I want to find the number of layers at which SnS2 (CdI2 type) has a minimum direct gap of 2.056 eV, to within 0.007 eV. The runs use r2SCAN+D3(BJ) in GPAW. These calculations start from structures relaxed earlier with PBE+D3(BJ). The calculations can be set up at 1, 2, 3 and 4 layers, and at no other settings.

The first run, at 4 layers, gives 2.020 eV. Only one direction is open now. The first run used the setting at the edge of the range and fell short, so the next run uses 2 layers. Its result is 2.073 eV.

The target lies between the results at 2 layers and 4 layers, so the next run is at 3 layers, between them. It gives 2.055 eV. With 2.055 eV at 3 layers, the target of 2.056 eV is met. The search used three runs.